### Determination of the biaxial strain in the (001) plane that gives AlCoBi2O6 (Pmm2) a specified volume per atom

At which biaxial strain in the (001) plane does the volume per atom of AlCoBi2O6 (Pmm2) come to 12.45 Å³, within 0.01 Å³? Calculations with rev-vdW-DF2, performed in VASP, are used to answer this. Only the following settings can be evaluated: -2.4, -1.6, -0.8 and 0 %.

The first run, at 0 %, gives 12.74 Å³. With the result too high, the next setting is chosen on the side indicated by physics: stretching a crystal usually gives it more volume. The run at -0.8 % returns 12.65 Å³. A straight line through the last two runs reaches the target at about -2.58 %. The nearest available setting is -2.4 %, which gives 12.45 Å³. The result is close enough to the target, and the search stops after three runs.